# Pressure as a route to a target band gap in Zn3As2S2Cl8 (C2/m)

The pressure is varied until the band gap of Zn3As2S2Cl8 (C2/m) comes to 3.531 eV, within 0.002 eV. The runs use HSE06@PBE in GPAW. The crystal structures were relaxed beforehand with PBEsol. The search is limited to the settings 0, 1, 2 and 4 GPa, since runs are possible there and nowhere else.

The first run, at 0 GPa, gives 3.535 eV.

The result of the first run, taken at an end of the available settings, is too high. This leaves the settings on one side only. With 2 GPa, the calculation gives 3.506 eV.

The target lies between the results at 0 GPa and 2 GPa, so the next run is at 1 GPa, between them. It gives 3.531 eV.

That meets the target within the tolerance, so the search finishes with three runs.